## A target elastic constant C44 among crystals that contain palladium

The search covers 11 crystals that contain palladium. The goal is an elastic constant C44 within 3.0 GPa of 23.1 GPa, computed with PET-OMat-S in UPET 0.3.1 for one candidate after another.

Each candidate's volume per atom is already available from earlier calculations, as shown here.

| candidate | structure | volume per atom (Å³) |
|---|---|---|
| Ni2Pd | P6_3/mmc | 12.68 |
| FePd | CsCl type | 14.14 |
| Al2PdO4 | spinel | 10.72 |
| Mn2NiPdSb2 | R3m | 18.66 |
| NiPdSi | P6_3/mmc | 12.68 |
| HfPdBi | I4mm | 22.13 |
| Na4PdPt | R-3m | 27.02 |
| Fe3PdPt3 | R3 | 14.28 |
| PdPt3Bi8 | R-3 | 26.60 |
| VCo2Pd2Ge | P-6m2 | 13.58 |
| MnFeNi3Pd3 | P-4m2 | 13.11 |

The choice follows a trend from earlier results for crystals that contain palladium: where the volume per atom is larger, the elastic constant C44 is mostly lower. The first calculation, for FePd, gives an elastic constant C44 of 77.2 GPa. To bring the value down, the next choice has a larger volume per atom: HfPdBi, with 22.13 Å³, giving 21.6 GPa. This crystal is the one that was looked for, so the search ends after two runs.